Using PBEsol in VASP, we search for the thickness of a film with (100) faces that brings the surface energy of VO2 (rutile) to 0.834 J/m², accepting any result within 0.007 J/m². The calculations can be done at 4.5, 6.8, 9.1 and 11.3 Å and at no other settings.

The first run, at 6.8 Å, gives 0.782 J/m². Too low, and with one run we do not know in which direction to change the setting. The second run, at 11.3 Å, gives 0.706 J/m². That moved away from the target, so we turned around and ran 4.5 Å, which gives 0.837 J/m². That result falls inside the tolerance, and the search ends after three runs.

The runs described so far are summarised below, in the order in which we made them.

| thickness (Å) | surface energy (J/m²) |
|---|---|
| 6.8 | 0.782 |
| 11.3 | 0.706 |
| 4.5 | 0.837 |